We want the share of Te replaced by Se at which ZnTe (zinc blende) has a volume per atom of 23.63 Å³, to within 0.30 Å³, and we find it with PBEsol calculations in VASP. The choice is limited to the settings that can actually be calculated, namely 0, 25, 50, 75 and 100 %.

We start at 50 % and get 25.12 Å³.

That lies above the target. To see which way to go, a second run is made at 25 %, and it gives 26.52 Å³.

The linear estimate from the last two runs is about 77 %. The nearest setting to that is 75 %, and the run there gives 23.76 Å³.

This meets the target of 23.63 Å³ within the tolerance, so no further runs are needed. In all, the search took three runs.